### Finding the pressure that gives Ag (fcc) the wanted melting point

I looked for the pressure that brings the melting point of Ag (fcc) to 1402 K, within 20 K, using PBEsol in VASP 6.6.1. A machine-learned potential gave a first melting point, which was then corrected to PBEsol. We can only run at 0, 2, 4 and 6 GPa, which means the closest match among those is the best we can report.

I started at 0 GPa and got 1180 K. That first value was too low, and because it came from the setting at the edge of the range, there's just one direction left to try. 4 GPa came next and gave 1411 K.

That's within the tolerance, so the search is done. Interpolated between the runs, the setting for exactly 1402 K is about 3.84 GPa.